The volume per atom of YCo3 (R-3m) as a function of strain along [0001] under uniaxial stress

The task is to find the strain along [0001] under uniaxial stress that brings the volume per atom of YCo3 (R-3m) to 13.919 Å³ within 0.008 Å³. To this end, calculations were performed with PBEsol in GPAW. It should be noted that results can be obtained only at 0, +0.8, +1.6 and +2.4 %.

The initial run was made at +0.8 % and produced 13.932 Å³. It is established that stretching a crystal usually gives it more volume. Given that the value so far is too high, the next setting to examine is 0 %, and its result is 13.894 Å³. No setting was found. The settings 0 % and +0.8 % are neighbours, and their results enclose the target of 13.919 Å³, but each lies outside the tolerance. The result of +0.8 %, 13.932 Å³, is the closer one. By linear interpolation, the target corresponds to approximately +0.53 %.